**Tuning the volume per atom of Nb3CN2 (P-6m2) through the biaxial strain in the (0001) plane**

The biaxial strain in the (0001) plane is varied until the volume per atom of Nb3CN2 (P-6m2) lies within 0.040 Å³ of 10.820 Å³. The volume per atom is obtained with PET-OMat-S in UPET. Only the settings -4.5, -3, -1.5 and 0 % are available for calculation.

The first run, at 0 %, gives 11.333 Å³.

The last result was too high. The relevant physical fact is that stretching a crystal usually gives it more volume. Accordingly, −1.5 % was chosen next. This run gave 11.072 Å³.

From a straight line through the last two results, the target lies at about −2.9 %. The next run is at −3 % and gives 10.816 Å³.

The target is met within the tolerance. The search ends with this run.